Searching over the strain along [0001] under uniaxial stress for a wanted minimum direct gap of SrSb2O6 (P-31m)

At which strain along [0001] under uniaxial stress does the minimum direct gap of SrSb2O6 (P-31m) reach 3.169 eV? We allow a tolerance of 0.004 eV and find the answer with LDA calculations in FLEUR MaX-R8.1. The crystal structures used here were relaxed beforehand with a different method, PBEsol. Only the following settings are open to us for calculations: -3, -2, -1 and 0 %. Any answer must come from one of these.

Our first calculation is at 0 %, and the result is 3.176 eV.

A value that is too high at an extreme setting narrows the search a good deal: only the settings on one side are left. Following this, we move on to -2 %. The calculation gives 3.127 eV.

Since the target is between what we found at -2 % and at 0 %, we next run at -1 %, which sits between these settings. The result is 3.155 eV.

The search ends without a matching setting. The target of 3.169 eV lies between the results for -1 % and 0 %, which are neighbouring settings, but neither result is within the tolerance. The closer of the two is 0 %, with 3.176 eV. A straight line between the two results would reach the target at about -0.3 %.